**Biaxial strain in the (0001) plane required for a given in-plane stress of LiAlO2 (R-3m)**

This memo describes a search for the biaxial strain in the (0001) plane at which LiAlO2 (R-3m) has an in-plane stress of 10.0 GPa, with a tolerance of 1.0 GPa. The calculations use SevenNet-l3i5 in SevenNet. Calculations are available only at the following settings: -2.4, -1.2, +1.2 and +2.4 %.

The first run, at -2.4 %, gives -12.2 GPa. With the result too low, the next setting is chosen on the side indicated by physics: more stretching needs more tensile stress. The run at -1.2 % returns -5.8 GPa. The linear estimate based on the last two runs is approximately +1.8 %. The closest setting that can be used is +1.2 %, and it yields 5.2 GPa. Using a linear estimate from the last two runs, the target lies at about +2.2 %. The nearest available setting, +2.4 %, gives 9.9 GPa. This satisfies the tolerance, and the search is concluded.